**Finding the pressure that gives BeSO4 (I-4) a chosen density**

We want the pressure at which BeSO4 (I-4) has a density of 2.83 g/cm³, within 0.05 g/cm³. To find it, runs are made with PBEsol in VASP. Only the settings 0, 4, 8, 12 and 16 GPa are available for calculation.

A first calculation at 0 GPa yields 2.45 g/cm³. The value so far is too low. Since pressure raises the density, the next setting to try is 8 GPa, which gives 2.97 g/cm³.

Drawing a straight line through the last two results, we expect the target at about 5.8 GPa. The nearest setting we can use is 4 GPa. It gives 2.74 g/cm³. No available setting meets the tolerance. The neighbouring settings 4 GPa and 8 GPa give results on either side of 2.83 g/cm³, and the closest is 4 GPa, at 2.74 g/cm³. Interpolating linearly between them, the target would be reached at roughly 5.6 GPa.